Searching among crystals of space group Cmc2_1 for a wanted band gap

The question here was which of the 10 crystals of space group Cmc2_1 reaches a band gap of 1.413 eV to within 0.100 eV. I used PBEsol in Quantum ESPRESSO and calculated the candidates one after the other.

Earlier calculations give the mean nearest-neighbour distance for every candidate. I list them below.

```
candidate	mean nearest-neighbour distance (Å)
K2SiO3	1.9664
BaCa2As2	2.9960
Pb3IF5	2.4938
Ba2InSbSe5	2.7743
Ti2SN2	1.9672
Li2SnO3	1.9419
Ta2NbN5	1.9894
Li2GeO3	1.8093
Zn3SO2	2.0350
Al3SbAs2	2.4947
```

Among crystals of space group Cmc2_1, a larger mean nearest-neighbour distance mostly goes with a smaller band gap, according to earlier results. This helped me decide which candidate to try.

I began the search with Ba2InSbSe5 and obtained 0.708 eV. The value was too low. I therefore picked Al3SbAs2, with a smaller mean nearest-neighbour distance of 2.4947 Å, and got 1.382 eV. I took this crystal as the answer, having made two runs.